The question is which of 13 crystals that contain germanium has an effective electron mass of 0.09 mₑ within 0.02 mₑ. To answer it, we calculate the effective electron mass with PBEsol in VASP, taking the candidates one by one. The starting point for these calculations was a set of structures already relaxed with PBE. From earlier calculations we already know the minimum direct gap of each candidate, as listed in the following table.

```
candidate  structure  minimum direct gap (eV)
Zr2HfGeO8       Imm2                      2.0
ZrTi2GeO8         P2                      2.6
MgGeN2        P2_1/c                      2.2
Ge5SnN8           Pm                      1.3
Si3Ge3N8        Imm2                      2.0
Y2SiGeO7          Pm                      4.1
Hf2GeO6           C2                      4.4
HfGe5N8          I-4                      1.1
Zn5Ge3O8          Pm                      1.6
ZrHfGe2O8       Pmmm                      0.9
GeO2        P4_12_12                      3.0
CdGeN2        P2_1/c                      0.7
SiGeN2O         P2_1                      3.6
```

Within crystals that contain germanium, earlier results show that a larger effective electron mass is mostly found together with a larger minimum direct gap, and we let this guide the choice.

1. Our first choice is Ge5SnN8, for which we obtain 0.20 mₑ.
2. This is too high, so a crystal with a smaller minimum direct gap is chosen next: ZrHfGe2O8, with a minimum direct gap of 0.9 eV. It gives 0.26 mₑ.
3. Against the rule of thumb, the result for ZrHfGe2O8 moved away from the target, so the minimum direct gap alone does not settle the matter. We proceed with the next step. Since the result is too high, CdGeN2 comes next. Its minimum direct gap of 0.7 eV is smaller. The calculation gives 0.10 mₑ.

With this result inside the tolerance, we have found the crystal we were looking for.